### AlBAsN (P-6m2): determination of the share of Al replaced by Ga required for a specified lattice parameter c

This memo sets out a search for the share of Al replaced by Ga giving AlBAsN (P-6m2) a lattice parameter c of 6.700 Å within 0.010 Å, using PBE+D3(BJ) calculations in VASP 6.6.1. Calculations can only be run at the following settings: 0, 25, 50, 75 and 100 %.

A first calculation at 50 % yields 6.618 Å. This is too low, and a single run does not show which way to go, so a second run was made at 25 %. It gives 6.566 Å. On a linear estimate the target lies at roughly 89 %, so the next run was at 100 %. It gives 6.723 Å. With the target bracketed by 50 % and 100 %, the next run was made at 75 %: 6.670 Å. The bracketing settings 75 % and 100 % are neighbours, and neither brings the result within tolerance of the target, which is 6.700 Å. Of the two, 100 % is closer, at 6.723 Å. A linear fit between them meets the target at approximately 89 %.

A complete record of the runs, in order of execution, is given in the table below.

```
share replaced (%)	c (Å)
50	6.618
25	6.566
100	6.723
75	6.670
```